# Looking among crystals that contain titanium for a given longitudinal speed of sound

We want to find, among 10 crystals that contain titanium, a crystal whose longitudinal speed of sound is 6.488 km/s, allowing 0.100 km/s. The longitudinal speed of sound is calculated for one candidate after another with r2SCAN+D3(BJ) in the unnamed code.

The table below lists the known mean atomic mass of each candidate.

| candidate | mean atomic mass (u) |
|---|---|
| TiNbAsC (P4/mmm) | 56.9 |
| Ba2TiSiO6 (Fm-3m) | 44.7 |
| TiO2 (I4_1/amd) | 26.6 |
| BaSrHfTiO6 (Pmm2) | 54.7 |
| MgTiO3 (R-3) | 24.0 |
| ZrHfTiGeO8 (P2) | 43.2 |
| TiNbPC (P4/mmm) | 45.9 |
| Mg2TiSiO6 (R3) | 22.1 |
| TiNbCN (P4/mmm) | 41.7 |
| TiCd2SiO6 (Fm-3m) | 39.7 |

Earlier results for crystals that contain titanium show that those with a higher mean atomic mass mostly have a lower longitudinal speed of sound, and this guides the choice.

We start with TiCd2SiO6, which gives 7.685 km/s. We are above the target, so we move to a higher mean atomic mass and take BaSrHfTiO6 (54.7 u). The result is 6.557 km/s. With this crystal the target of 6.488 km/s is met, and the search ends after two runs.